A crystal with a target mean nearest-neighbour distance among crystals of space group P4/mmm

The aim is to find which of 10 crystals of space group P4/mmm has a mean nearest-neighbour distance of 2.6111 Å, within 0.0300 Å. The mean nearest-neighbour distance is calculated for one candidate at a time, with PBEsol in the unnamed code.

The mean atomic mass of each candidate is already known and listed below.

```
candidate  mean atomic mass (u)
CdPd5Se                  103.35
In2Ag                    112.50
La6MgAl                  110.59
Ga2Ni2N                   54.17
VRuSi4                    44.06
In2Cu                     97.73
In2Au                    142.20
Sr2MgZnF8                 34.74
ZrSF2                     40.32
ZnAgPt2                  140.85
```

Among crystals of space group P4/mmm, a higher mean atomic mass mostly goes with a larger mean nearest-neighbour distance, as earlier results show. The search uses this to choose the next candidate. Beginning with In2Au, the calculated mean nearest-neighbour distance is 2.8656 Å. Since the result is too high, La6MgAl is chosen next for its lower mean atomic mass of 110.59 u. It yields 3.4554 Å. The result for La6MgAl moved away from the target, against the rule of thumb. The mean atomic mass is therefore not all that counts. Since the result lies above the target, a crystal with a lower mean atomic mass is taken next: Sr2MgZnF8, at 34.74 u, which gives 2.2734 Å. A straight line through the last two results puts the target at a mean atomic mass of about 56.41 u. Of the crystals left, Ga2Ni2N comes nearest (54.17 u) and gives 2.0905 Å. With Ga2Ni2N, the search moved away from the target despite the rule of thumb. The mean atomic mass is only part of the picture. Since the result is too low, CdPd5Se is chosen next for its higher mean atomic mass of 103.35 u. It yields 2.5915 Å. The search concludes with CdPd5Se. Its result of 2.5915 Å meets the target of 2.6111 Å.